**Crystals that contain aluminium: locating a target Debye temperature**

Among 9 crystals that contain aluminium, the one sought has a Debye temperature of 376.42 K, allowing 9.00 K. Its Debye temperature is obtained candidate by candidate with SevenNet-0 in SevenNet 0.13.0. The mean atomic mass of each candidate is already known:

```
candidate   structure  mean atomic mass (u)
Al4NiPtIr2         Pm                 93.27
Al5SbP2N2         R3m                 34.66
Al2RhIr        P4/mmm                 87.27
Al2CuPt          P3m1                 78.15
TaAl           P4/mmm                103.97
Al2In3As4P        R3m                 72.91
TiNbAlC         P-6m2                 44.94
Al3GaS6            Cm                 34.30
YSc2Al2N5        C2/m                 30.28
```

Within crystals that contain aluminium, earlier results link a higher mean atomic mass to a lower Debye temperature in most cases, which guides the choice of candidates. The search opens with Al5SbP2N2, whose Debye temperature comes out as 352.10 K. The value is below the target. A candidate with a lower mean atomic mass, YSc2Al2N5 at 30.28 u, gives 713.96 K. Too high a value calls for a higher mean atomic mass. The candidate Al3GaS6, with 34.30 u, is calculated next and gives 413.99 K. For a target of 376.42 K, the results and the search rule narrow the mean atomic mass to the range from 34.30 u to 34.66 u. No remaining candidate lies in that range. The nearest value found belongs to Al5SbP2N2: 352.10 K.